The question addressed is at which share of Se replaced by S the band gap of ZnSe (zinc blende) reaches 1.85 eV, within 0.05 eV. This is answered by PBE calculations in GPAW with local orbitals. Before the values were calculated, the structures were relaxed with PBEsol. The runs are limited to 0, 25, 50, 75 and 100 %, and no other settings can be calculated.

A first run was made at 75 %, giving 1.94 eV.

The result is too high. Since one run does not show which way to go, a second run was made at 50 %, giving 1.70 eV. The target of 1.85 eV lies between the results for 50 % and 75 %, which are neighbouring settings, but neither result is within the tolerance. The closest result, 1.94 eV, is obtained with 75 %. A straight line between the two results reaches the target at about 66 %.